Biaxial strain in the (001) plane and the mean nearest-neighbour distance of KMnP (P4/nmm)

We seek the biaxial strain in the (001) plane at which KMnP (P4/nmm) has a mean nearest-neighbour distance of 2.640 Å, within 0.002 Å. The answer comes from PET-OMat-S calculations in UPET. We can compute results at -3, -1.5, 0, +1.5 and +3 %, and at no other setting.

A first run at +1.5 % gives 2.629 Å. The value so far is too low. It is known that stretching a crystal usually moves its atoms apart. The next run therefore used +3 % and gave 2.641 Å. The result lies within the tolerance. No further runs are needed. Between the runs, the value should equal 2.640 Å at about +2.88 %.